Calculations with r2SCAN in the unnamed code are used to identify the biaxial strain in the (001) plane that brings the volume per atom of NaHO (P2_1/m) to 10.685 Å³, within 0.030 Å³. Only the settings -2, -1, 0, +1 and +2 % are accessible to calculation.

A first calculation is carried out at 0 % and returns 10.472 Å³. The result so far is too low. The relation that stretching a crystal usually gives it more volume determines the side on which the search continues, and the calculation at +2 % yields 10.759 Å³.

The target is enclosed by the values obtained at 0 % and +2 %. A run at +1 %, situated between the two, produces 10.627 Å³. No available setting reproduces the target of 10.685 Å³ within the tolerance. It lies between the results for the neighbouring settings +1 % and +2 %, of which +1 % comes closer, giving 10.627 Å³. A straight line through the two results reaches the target at approximately +1.4 %.